Search among crystals that contain cobalt for a target net spin moment per atom

I looked among 10 crystals that contain cobalt for a net spin moment per atom of 1.55 μB, within 0.03 μB. The net spin moment per atom was calculated for one candidate after another, with PBE in ABINIT.

The table below lists the density of states near the Fermi level of each candidate, taken from earlier calculations.

| candidate | DOS within 0.2 eV of the Fermi level (states/eV per atom) |
|---|---|
| CoCu (R-3m) | 1.0 |
| Al2CoCu (P4/mmm) | 0.4 |
| CoCu2Sn (P4/mmm) | 0.7 |
| FeCoB2 (Pmn2_1) | 0.6 |
| CoAg (R-3m) | 1.1 |
| CoRh (CsCl type) | 1.4 |
| CoRu (P-3m1) | 1.1 |
| Co3SnC (Pm-3m) | 0.8 |
| CoNiRu2 (P-6m2) | 1.1 |
| ZnCo3C (Pm-3m) | 0.8 |

I relied on a trend seen in earlier results for crystals that contain cobalt: where the density of states near the Fermi level is higher, the net spin moment per atom is mostly larger as well. I started with CoCu2Sn, which gives 0.09 μB. Too low, so I looked for a higher density of states near the Fermi level and took CoRh (1.4 states/eV per atom). The result is 1.57 μB. This crystal meets the target of 1.55 μB, and I ended the search here.